We seek the biaxial strain in the (001) plane for which the calculated volume per atom of Zn2SeS (P-4m2) equals 21.08 Å³ within 0.03 Å³. All runs use Stillinger-Weber in LAMMPS. For this question, the available settings are -3, -2, -1 and 0 % only.

The search starts at −3 %. The result there is 20.91 Å³. Result so far: too low. Physical basis for the next step: stretching a crystal usually gives it more volume. Next setting: −1 %, giving 21.28 Å³. A linear estimate gives about −2.1 %. The next run uses the nearest available setting, −2 %, and yields 21.09 Å³. This meets the target of 21.08 Å³ within the tolerance. The search is complete.